The search covers 12 crystals that contain arsenic and looks for a Fermi velocity of 5.73 ×10⁵ m/s, allowing 0.30 ×10⁵ m/s. Candidates are calculated singly with SCAN, using VASP 6.6.1. The geometries entering the workflow had already been relaxed using PBEsol, not the method of the property calculations. Each candidate's mean atomic mass is already known and serves as a guide. The values are listed below.

```
candidate,structure,mean atomic mass (u)
MgNiAsCl,P-6m2,48.3
InAs,rock salt,94.9
MoAs,I4_1md,85.4
InAuAs2,P4/mmm,115.4
GaInAsN,P3m1,68.4
InTlAs2,P4/mmm,117.3
Lu2BiAs,R-3m,158.5
SiPbAs2,R3m,96.3
MgSiAs2,R-3m,50.6
CrFeAsP,P3m1,53.4
Cu2AsCl,P3m1,59.4
Fe2AsCl,R3m,55.5
```

Earlier results for crystals that contain arsenic indicate that a higher mean atomic mass mostly goes with a higher Fermi velocity, and the workflow uses this to choose among the candidates. For InAs, the first crystal calculated, the Fermi velocity is 8.45 ×10⁵ m/s. Since the result lies above the target, a crystal with a lower mean atomic mass is taken next: Fe2AsCl, at 55.5 u, which gives 1.85 ×10⁵ m/s. A straight line through the last two results puts the target at a mean atomic mass of about 78.7 u. Of the remaining candidates, MoAs comes closest with 85.4 u, and it gives 3.81 ×10⁵ m/s. With the results in hand, the search comes to an end without a crystal that fits. Both the guiding rule and the values so far indicate a mean atomic mass between 85.4 u and 94.9 u for the wanted crystal, but the untried candidates all fall outside that range. The best approach to 5.73 ×10⁵ m/s was MoAs's, at 3.81 ×10⁵ m/s.